The task is to find the biaxial strain in the (0001) plane at which the minimum optical phonon frequency of NbN (WC type) reaches 495.14 cm⁻¹, within 1.00 cm⁻¹. This is answered by calculations with PBEsol in VASP 6.6.1. Calculations can be carried out only at the following settings: 0, +0.75, +1.5 and +2.25 %.

The search begins at +1.5 %, where the result is 505.34 cm⁻¹.

The value is too high, and with only one run the direction is undetermined. The second run, at 0 %, gives 524.89 cm⁻¹.

Drawing a straight line through the last two points puts the target near +2.28 %. The next run is therefore made at +2.25 %, the nearest available setting, and gives 495.03 cm⁻¹.

This is within the tolerance, and the search ends here.